## Finding the shear strain between [11-20] and [0001] that gives CdAu3Sn (P3m1) a chosen mean nearest-neighbour distance

Runs with PBEsol in VASP are used to find the shear strain between [11-20] and [0001] that brings the mean nearest-neighbour distance of CdAu3Sn (P3m1) to 2.767 Å, within 0.001 Å. The choice is limited to 0, +1.2, +2.4 and +3.6 %, since runs are possible only there.

Starting at 0 %, the value is 2.777 Å. At the first setting, which lies at one end of those available, the value is too high. It follows that the next candidate is +1.2 %. This run gives 2.772 Å. A linear estimate from the last two runs puts the target near +2.4 %. The closest available setting is +2.4 %, which gives 2.767 Å. The search therefore ends, since the result is within the tolerance.